Among 9 crystals that contain vanadium, we seek one with a net spin moment per atom of 0.36 μB within 0.01 μB. The net spin moment per atom is calculated for one candidate at a time with SCAN in VASP. The crystal structures were relaxed beforehand with r2SCAN.

Earlier calculations provide the density of states near the Fermi level for every candidate, as summarised in the following table.

```
candidate   structure  DOS within 0.2 eV of the Fermi level (states/eV per atom)
V3Cu            Pm-3n                                                       1.14
V2CoNi2Si4       P3m1                                                       0.42
TiVO4           I-4m2                                                       0.53
Sr2TiVO6       P4/mmm                                                       0.18
V3MoO6             R3                                                       0.62
Ca2TiVO6       P4/mmm                                                       0.18
VTlAgF6         F-43m                                                       0.92
Ba2TiVO6       P4/mmm                                                       0.19
Zr2HfVN4         C2/m                                                       0.20
```

Within crystals that contain vanadium, a higher density of states near the Fermi level has mostly been found together with a larger net spin moment per atom in previous results, and this observation informs which candidate is examined next.

We begin with Zr2HfVN4, for which the net spin moment per atom comes out as 0.21 μB. With the result too low, TiVO4 is selected for its higher density of states near the Fermi level (0.53 states/eV per atom). Its calculated value is 0.17 μB. The result for TiVO4 moved away from the target, contrary to the rule of thumb, indicating that the density of states near the Fermi level is not the only factor. The search continues. With the result too low, VTlAgF6 is selected for its higher density of states near the Fermi level (0.92 states/eV per atom). Its calculated value is 0.11 μB. For VTlAgF6, the value departed from the target against expectation, so the density of states near the Fermi level alone does not determine the outcome. The search proceeds nonetheless. With the result too low, V3Cu is selected for its higher density of states near the Fermi level (1.14 states/eV per atom). Its calculated value is 0.36 μB. Accordingly, this is the crystal in question, and the search ends here.